The c-axis Drude plasma energy of NbH2 (fluorite) depends on the strain along [001] under uniaxial stress. The setting at which it reaches 6.239 eV, within 0.020 eV, is located here by calculations with PBEsol in the unnamed code. Only the settings -2.4, -1.2, +1.2 and +2.4 % are accessible to calculation.

A first calculation at +2.4 % yields 6.273 eV.

A value that is too high at the extreme setting used first confines the search to one side. Accordingly, the next run is made at −1.2 % and gives 5.955 eV.

The target is bracketed by the runs at −1.2 % and +2.4 %. A run at the intermediate setting +1.2 % yields 6.185 eV.

The search ends without a setting that satisfies the tolerance. The closest result, 6.273 eV, belongs to +2.4 %. The target of 6.239 eV lies between the results for +1.2 % and +2.4 %, and a straight line between them meets it at about +1.9 %.